How strain along [100] under uniaxial stress controls the volume per atom of Si2GeO6 (C2)

For Si2GeO6 (C2), the volume per atom depends on strain along [100] under uniaxial stress. Which value gives 13.03 Å³, within 0.01 Å³? PET-OMAD-S calculations in UPET 0.3.1 decide. For this search, the available settings are -1.5, -0.75, 0, +0.75 and +1.5 %. Values in between cannot be calculated.

The first run, at -1.5 %, gives 12.97 Å³. Our value is too low. Because stretching a crystal usually gives it more volume, the search moves toward 0 %. That run gives 13.10 Å³. Draw a straight line through the last two results. It hits the target at about -0.81 %. We run the nearest setting, -0.75 %, and get 13.03 Å³. It meets the tolerance. In total the search took three runs.

Here are the runs, in the order in which they were carried out.

```
strain (%)  volume per atom (Å³)
-1.5                       12.97
0                          13.10
-0.75                      13.03
```